We determine the biaxial strain in the (0001) plane for which the density of HfN (NiAs type) comes to 13.987 g/cm³, within 0.030 g/cm³, by a sequence of calculations with PBE in CP2K. At settings other than -3, -2, -1 and 0 %, no runs could be done.

Starting at -2 %, one obtains 14.223 g/cm³. It is known that stretching a crystal usually lowers its density. With the current value too high, the search therefore moves to 0 %, where the result is 13.785 g/cm³.

A straight line fitted through the two latest points meets the target near -0.9 %. The closest setting available, -1 %, yields 14.006 g/cm³. The deviation from the target is now within the tolerance, and the search is concluded.